The task is to find a crystal with a maximum zone-centre phonon frequency without LO shift of 294 cm⁻¹, within 10 cm⁻¹, among 11 crystals of three elements. Each candidate is calculated separately with PBE+D3(BJ) in SIESTA. The table below lists the volume per atom of each candidate, as known from earlier calculations.

```
candidate	structure	volume per atom (Å³)
In2SbAs	P3m1	32.21
ZnSnN2	R-3m	11.45
Hg7Se6S	Imm2	29.20
Mg3Ag2Se4	P-43m	25.59
Al3As2N	I-4m2	17.88
GaInN2	R3m	13.85
MgZn3Se4	Pmm2	24.15
Li5BrCl4	I4/mmm	16.79
MgGeN2	R3m	12.27
MgCdCl4	C2/m	23.45
Mg2SbCl	R3m	24.86
```

Among crystals of three elements, a larger volume per atom has in earlier results mostly gone together with a lower maximum zone-centre phonon frequency without LO shift. The search draws on this tendency. For In2SbAs, the first candidate, the calculation yields 206 cm⁻¹. Too low a result points to a crystal with a smaller volume per atom. The choice is Mg3Ag2Se4, with 25.59 Å³. It yields 298 cm⁻¹. This value is close enough to the target of 294 cm⁻¹. The search among the crystals ends here.